Question: which of 10 crystals that contain sulfur has a formation energy of -1.526 eV/atom, within 0.050 eV/atom? The formation energy is calculated with PET-OMat-S+D3(BJ) in UPET, one candidate at a time.

Earlier calculations give the following values of the volume per atom for the candidates.

```
candidate           volume per atom (Å³)
ZrHf2S6 (C2/m)                    21.604
Ga4Te2SeS (Cm)                    26.413
TiSn3Se5S3 (Pm)                   23.523
Ca6SeS5 (P-62m)                   23.194
Cd2HgS3 (Cmc2_1)                  25.468
Sc2Te2S (Cm)                      25.433
Al2AgAuS4 (P222_1)                20.666
HfSeS (C2/m)                      23.103
Zn4TeS3 (P-4m2)                   21.473
ZnCd3Se3S (Amm2)                  26.202
```

Earlier results for crystals that contain sulfur show that those with a larger volume per atom mostly have a higher formation energy. This guides the choice of candidates.

The search begins with Cd2HgS3, for which the calculated formation energy is -0.519 eV/atom. Since the result exceeds the target, the search turns to ZrHf2S6, whose volume per atom is smaller, at 21.604 Å³. Its result is -1.695 eV/atom. The result is too low. HfSeS, with a larger volume per atom of 23.103 Å³, follows and gives -1.518 eV/atom. This crystal satisfies the tolerance for the target value -1.526 eV/atom, which ends the search after three runs.